Here's the question. We have 9 crystals of space group P6_3/mmc. Which one has a density of 5.98 g/cm³, within 0.20 g/cm³? We calculate the density with PBE+D3(BJ) in VASP 6.6.1, one candidate at a time.

First, the mean atomic mass. We already have it for all of them:

| candidate | mean atomic mass (u) |
|---|---|
| Sr | 87.6 |
| Ti2AlN | 34.2 |
| Li | 6.9 |
| Zr | 91.2 |
| Cd | 112.4 |
| Mg | 24.3 |
| Cr2AlC | 35.7 |
| Y | 88.9 |
| As2Te | 92.5 |

We look at earlier results for crystals of space group P6_3/mmc. Those with a higher mean atomic mass mostly show a higher density. So we choose with that in mind.

First candidate: Li. Result: 0.63 g/cm³. Too low. So next we want a higher mean atomic mass. That's Sr, at 87.6 u. It gives 2.78 g/cm³. The value is too low, so we move to a higher mean atomic mass. We take Cd (112.4 u) and get 8.72 g/cm³. Put a straight line through the last two results. It puts the target at a mean atomic mass of about 101.0 u. Of those left, As2Te comes closest, at 92.5 u. It gives 5.64 g/cm³. Here is where the search stands after four runs. Going by the results and the rule that guided us, the crystal we want should have a mean atomic mass between 92.5 u and 112.4 u. No candidate left to try sits in that window. The closest result was for As2Te, with 5.64 g/cm³.